### Search over biaxial strain in the (001) plane for a target density in SiSn (Pmma)

The search described below seeks the biaxial strain in the (001) plane at which SiSn (Pmma) has a density of 4.44 g/cm³, within 0.01 g/cm³, with every run done with PBE in VASP. Runs are available at -1.5, -0.75, 0, +0.75 and +1.5 % and at no other settings, which means the setting in question can only be one of these.

The first run, at +0.75 %, gives 4.36 g/cm³. It is known that stretching a crystal usually lowers its density. With the current value too low, this pointed the search toward -0.75 %, and the run there gave 4.44 g/cm³. Since the value is within the tolerance, the search ends at this run, having used two runs in total.